Calculations with PET-OMat-S in UPET 0.3.1 were used to determine the biaxial strain in the (001) plane at which ZrSiO4 (I4_1/amd) attains a density of 4.626 g/cm³, within 0.009 g/cm³. Only the settings -1.5, -0.75, 0, +0.75 and +1.5 % are accessible in the present set of runs.

A first calculation at 0 % results in 4.531 g/cm³. At this stage the result was too low. It is known that stretching a crystal usually lowers its density, so -1.5 % was chosen next, giving 4.621 g/cm³. This lies within the tolerance, and the search for 4.626 g/cm³ ended after two runs.